## Formation energy across crystals of space group I-42m: finding a crystal with a set value

The task is to find, among 14 crystals of space group I-42m, a crystal whose formation energy is −3.6696 eV/atom within 0.0900 eV/atom. Each candidate is computed in turn with r2SCAN in GPAW.

Here are the candidates together with their volume per atom, taken from earlier calculations.

| candidate | volume per atom (Å³) |
|---|---|
| AlCo4Si3Ge4 | 13.782 |
| In2CdGeBi4 | 36.490 |
| Zn2AlAgS4 | 20.343 |
| ZrHf2TiO8 | 10.934 |
| Li3PS4 | 19.716 |
| In2CdGeAs4 | 26.770 |
| Li2HgSiTe4 | 30.685 |
| ZnAg2SiS4 | 20.799 |
| Mg2AlCuTe4 | 30.476 |
| ZnIn2Se4 | 27.416 |
| Ti2InAgO6 | 11.094 |
| ZnGa2S4 | 20.846 |
| AlCd2CuTe4 | 30.971 |
| In2CdGeSb4 | 33.105 |

Among crystals of space group I-42m, earlier results show that the formation energy is mostly higher where the volume per atom is larger. This rule guides the search.

Starting with Mg2AlCuTe4, the calculation gives a formation energy of −0.7234 eV/atom.

Too high, then. Next is ZrHf2TiO8, whose volume per atom of 10.934 Å³ is smaller, and it yields −3.6347 eV/atom.

That result matches the target of −3.6696 eV/atom, and the search stops after two runs.